Which of 8 crystals that contain germanium reaches a band gap of 3.537 eV, within 0.100 eV? To answer this, the band gap is calculated with HSE06 in VASP 6.6.1, one candidate after another. The calculations start from crystal structures that had already been relaxed with PBEsol.

Each candidate's mean atomic mass is available beforehand and is given in the following table.

```
candidate            mean atomic mass (u)
Sc2SiGeO7 (Cm)                       27.5
GePb4TeSe4 (R3m)                    134.5
Cd2Cu3AgGe2Te8 (C2)                 105.6
Hf2GeO6 (P-3m1)                      58.4
Ge3Sn2Te2Se2S (Cm)                   90.1
SiGe5N8 (R-3m)                       35.9
SiGe3Sn2N8 (Pm)                      42.5
Ca3GeS (Imma)                        45.0
```

Among crystals that contain germanium, a higher mean atomic mass has mostly gone together with a smaller band gap in earlier results, which provides a guide for the search.

The search opens with Ge3Sn2Te2Se2S, for which the band gap comes to 0.634 eV. With the value too low, the next choice is SiGe5N8, which has a lower mean atomic mass of 35.9 u and gives 3.467 eV. This crystal thus meets the target of 3.537 eV, which concludes the search.